This section determines the biaxial strain in the (001) plane at which the volume per atom of In3TlBi3Sb (Amm2) reaches 31.36 Å³, within 0.02 Å³. The question is answered by calculations with r2SCAN in the unnamed code. Only the settings -1.5, 0, +1.5 and +3 % are accessible to calculation.

The search begins at 0 %, where the result is 31.03 Å³. The result so far is too low. The relation that stretching a crystal usually gives it more volume determines the side on which the search continues, and the calculation at +3 % yields 31.35 Å³. This value lies within the tolerance, and the search concludes.